My aim is a crystal among 13 crystals that contain sulfur with a transverse speed of sound of 2.275 km/s, give or take 0.040 km/s. I run SevenNet-0 calculations in SevenNet 0.13.0 for one candidate after another. For each candidate, the volume per atom from earlier calculations is listed below.

| candidate | volume per atom (Å³) |
|---|---|
| Sn4Te2SeS (C2/m) | 29.40 |
| AlGaIn2S6 (P-6m2) | 21.56 |
| La4TeSO4 (Cmmm) | 21.33 |
| Ti4SN4O (Cm) | 17.21 |
| Lu3PbS4 (Pm-3m) | 21.53 |
| Li2Ga2Se3S (C2) | 23.26 |
| AlGaTeSeS (Cc) | 28.63 |
| LaS (rock salt) | 25.37 |
| BaSO4 (Cmcm) | 17.65 |
| Fe2TeSO8F2 (C2) | 13.54 |
| Pb2SeS (P-3m1) | 28.59 |
| Ba4Zr2Hf2S11O (I4/mmm) | 24.95 |
| LuHS (P4/nmm) | 14.43 |

I used a trend from earlier results for crystals that contain sulfur. Those with a larger volume per atom mostly have a lower transverse speed of sound.

The first candidate is Li2Ga2Se3S, with a transverse speed of sound of 2.059 km/s. The value is too low. So the next pick is La4TeSO4, whose volume per atom is smaller, at 21.33 Å³. It gives 1.790 km/s. Against the rule of thumb, La4TeSO4 took the result further from the target. The volume per atom is clearly not the only factor, and the search goes on. Since the result is too low, I moved to LuHS, whose volume per atom is smaller at 14.43 Å³. The result is 2.276 km/s. This is the crystal I was looking for, so the search ends after three runs.